Using the unnamed code with r2SCAN, we search for the biaxial strain in the (0001) plane at which the volume per atom of GaInAsN (R3m) equals 19.759 Å³, allowing 0.050 Å³. Runs can be performed at -1.2, 0, +1.2 and +2.4 %, but not at any intermediate setting.

At 0 %, the first result is 19.098 Å³.

The result so far is too low. Since stretching a crystal usually gives it more volume, we move to +2.4 %, which gives 19.748 Å³.

This is within the tolerance, so the search ends here after two runs.